Matching a target density within crystals that contain nitrogen

Which of 15 crystals that contain nitrogen has a density of 5.7 g/cm³, within 0.4 g/cm³? The density is calculated with PBEsol in the unnamed plane-wave code, one candidate at a time. For all candidates the mean atomic mass is known in advance:

```
candidate    structure  mean atomic mass (u)
Ge5SnN8            I-4                  42.4
YScInN3           I4mm                  48.5
Mg2InN            R-3m                  44.4
Al2In3N5         I-4m2                  46.8
LaN2            I4/mmm                  55.6
Hf2TaC2N         P-3m1                  96.0
WN             WC type                  98.9
ScIn4SbAs5N       P3m1                  84.6
NbVN              P3m1                  52.6
W6MoN7           P-6m2                  92.6
CrAlWN3            R32                  50.8
Zr3HfTi2N6          Cm                  52.7
Y3AlN4            P3m1                  43.7
Hf3MoN4           Cmmm                  85.9
TaWMo2N4          Amm2                  76.6
```

The choice is guided by a trend seen in earlier results for crystals that contain nitrogen: where the mean atomic mass is higher, the density is mostly higher.

1. First, Mg2InN is calculated, with a density of 4.4 g/cm³.
2. This is too low, so a crystal with a higher mean atomic mass is taken next: CrAlWN3, with 50.8 u. It gives 9.5 g/cm³.
3. Joining the last two results by a straight line gives a mean atomic mass of about 46.0 u for the target. Among those left, Al2In3N5 is closest, at 46.8 u, and it gives 5.9 g/cm³.

The search ends here after three runs: this crystal meets the target.